Determination of the pressure at which Zr3HfO8 (P4/mmm) attains a specified lattice parameter a

For Zr3HfO8 (P4/mmm), the pressure is to be found at which the lattice parameter a equals 3.570 Å within 0.001 Å. Runs are made with r2SCAN in VASP. The available settings are restricted to 0, 1.5, 3, 4.5 and 6 GPa.

At 1.5 GPa, a value of 3.583 Å is obtained.

Because pressure usually shortens the lattice parameters, a value that is too high indicates on which side the search should continue. Accordingly, 3 GPa is tried next, and 3.577 Å is obtained.

From a straight line through the two latest points, the target is expected at about 4.7 GPa. A run at 4.5 GPa, the nearest possible setting, gives 3.570 Å.

The tolerance is met, and no further runs are needed. In all, three runs were made.